# Finding a crystal with a set Debye temperature among crystals that contain zinc

My aim is a crystal among 9 crystals that contain zinc with a Debye temperature of 336.50 K, give or take 5.00 K. I run PBE calculations in the unnamed code for one candidate after another. The mean atomic mass of each candidate is already known and is listed below.

| candidate | structure | mean atomic mass (u) |
|---|---|---|
| ZnCuO2 | P-4m2 | 40.23 |
| ZnCdO2 | P3m1 | 52.45 |
| ZnCdAs4 | F222 | 79.58 |
| Zn3Be2Te3Se2 | R3m | 75.49 |
| ZnWO3 | C2/m | 59.44 |
| LaZnSbO | P4/nmm | 85.51 |
| BaCa3Zn2N4 | Amm2 | 44.44 |
| Zn2TeSe | R3m | 84.33 |
| ZnCd3Se3S | R3m | 83.95 |

Among crystals that contain zinc, earlier results show that a higher mean atomic mass mostly goes with a lower Debye temperature. I let this guide which candidate to try.

First I calculated ZnCd3Se3S, and the Debye temperature is 208.01 K.

Since the result is too low, I moved to ZnCuO2, whose mean atomic mass is lower at 40.23 u. The result is 334.13 K.

This crystal is the one that matches the target of 336.50 K, so the search is complete.